Which strain along [001] under uniaxial stress brings the maximum zone-centre phonon frequency without LO shift of SiGeO4 (I4_1md) to 1024.8 cm⁻¹? We accept results within 0.5 cm⁻¹. Each run is done with LAMMPS at the rigid-ion Morse level. Runs can be done at -2, -1, 0, +1 and +2 % and nowhere else. Any answer has to come from one of these settings.

Starting point: 0 %. This gives 1022.5 cm⁻¹. We are below the target. With one point the direction is unclear, so the next run is at +2 %. It yields 1019.0 cm⁻¹.

From a linear estimate, the target lies at about -1.3 %. We pick -1 %, the nearest available setting, and get 1025.1 cm⁻¹. This value is close enough to the target of 1024.8 cm⁻¹. The search took three runs.

Here is the full list of runs. The order is the order in which they were made.

| strain (%) | max. phonon at Γ, no LO shift (cm⁻¹) |
|---|---|
| 0 | 1022.5 |
| 2 | 1019.0 |
| -1 | 1025.1 |